**Selecting a crystal from crystals of two elements by its minimum direct gap**

The question is which of 11 crystals of two elements has a minimum direct gap within 0.2 eV of 2.0 eV. Calculations with PBE0 in VASP are made for one candidate after another.

The table below lists the volume per atom for each candidate. The values come from earlier calculations.

| candidate | volume per atom (Å³) |
|---|---|
| InAs (wurtzite) | 28.27 |
| InN (wurtzite) | 15.47 |
| BP (zinc blende) | 11.52 |
| BaO (rock salt) | 21.12 |
| GaSb (zinc blende) | 28.78 |
| CdS (wurtzite) | 25.50 |
| ZnTe (P6_422) | 25.97 |
| HgS (wurtzite) | 26.04 |
| Si3N4 (P6_3/m) | 10.34 |
| MgS (wurtzite) | 22.61 |
| BeO (rock salt) | 5.88 |

The choice of candidates rests on earlier results for crystals of two elements. In these, the minimum direct gap is mostly smaller where the volume per atom is larger.

The first candidate, InAs, gives 1.1 eV. Being below the target, this calls for a candidate with a smaller volume per atom. HgS, at 26.04 Å³, gives 1.1 eV. A result that is too low calls for a smaller volume per atom. The candidate MgS has 22.61 Å³. It yields 5.2 eV. Line through the last two results: volume per atom ≈ 25.29 Å³. Nearest candidate left is CdS at 25.50 Å³. It gives 2.8 eV. A straight line through the last two results puts the target at a volume per atom of about 26.46 Å³. Of the crystals left, ZnTe comes nearest (25.97 Å³) and gives 1.9 eV. The target was 2.0 eV, and this result lies within the tolerance. This crystal is therefore the one that was sought.